# Matching a required density among crystals of space group P4/mmm that contain oxygen

Calculations with TPSS in VASP 6.6.1, made for one candidate at a time, are to find which of 16 crystals of space group P4/mmm that contain oxygen has a density of 3.40 g/cm³, within 0.20 g/cm³. The search can draw on the mean atomic mass of each candidate, already known and given in the table below.

| candidate | mean atomic mass (u) |
|---|---|
| Ca2ZrPbO6 | 47.5 |
| Ba2TaAlO6 | 57.9 |
| ZrNbPb2O6 | 69.5 |
| Ba2LaTaO6 | 69.1 |
| BaSrZr2O6 | 50.3 |
| Ca2SnPbO6 | 50.2 |
| Cs2SrV4O12 | 39.4 |
| La2TiRuO6 | 52.3 |
| K2ZrWO6 | 44.9 |
| Ca2TiPbO6 | 43.1 |
| Sr2TiPbO6 | 52.6 |
| Cs2BaV4O12 | 42.0 |
| BaTaPO2 | 76.3 |
| SrTa2PbO6 | 75.3 |
| KLaSn2O6 | 51.1 |
| Ba2ZrHfO6 | 64.0 |

Among crystals of space group P4/mmm that contain oxygen, a higher mean atomic mass has mostly gone together with a higher density in earlier results, and the choice of candidates follows this trend.

For Ba2LaTaO6, the first candidate, the calculated density is 6.82 g/cm³. Since the value is too high, Ca2TiPbO6 is chosen next for its lower mean atomic mass of 43.1 u. It yields 5.30 g/cm³. The value exceeds the target, so the search moves to a lower mean atomic mass, taking Cs2SrV4O12 (39.4 u). Its result is 3.42 g/cm³. The value matches 3.40 g/cm³ within the tolerance, so this is the crystal sought.